I have 11 crystals that contain zirconium to choose from, and I want one with a mean nearest-neighbour distance of 2.723 Å within 0.040 Å. I compute the mean nearest-neighbour distance for one candidate at a time, with PET-OMAD-S in UPET 0.3.1.

For every candidate I already have the mean atomic mass, given in this table.

| candidate | structure | mean atomic mass (u) |
|---|---|---|
| ZrN | WC type | 52.62 |
| ZrTa2B6 | R-3m | 57.55 |
| ZrSiO4 | I4_1/a | 30.55 |
| ZrSi2GeO8 | P3 | 29.00 |
| Zr3HfO8 | P-4m2 | 48.35 |
| Zr2TaGe2C | P3m1 | 86.78 |
| ZrTaSi | P4/nmm | 100.09 |
| ZrHfSi2 | Pmmm | 81.47 |
| Zr2Ru3MoSi3 | Amm2 | 73.98 |
| ZrHf3Ta2N6 | C2 | 89.39 |
| ZrSi2GeO8 | C2/m | 29.00 |

Earlier results for crystals that contain zirconium indicate that the mean nearest-neighbour distance tends to be larger when the mean atomic mass is higher, so I chose candidates with this in mind.

First I calculated Zr2TaGe2C, and the mean nearest-neighbour distance is 2.348 Å.

Since the result is too low, I moved to ZrTaSi, whose mean atomic mass is higher at 100.09 u. The result is 2.730 Å.

I therefore ended the search here, since this is the crystal I set out to find.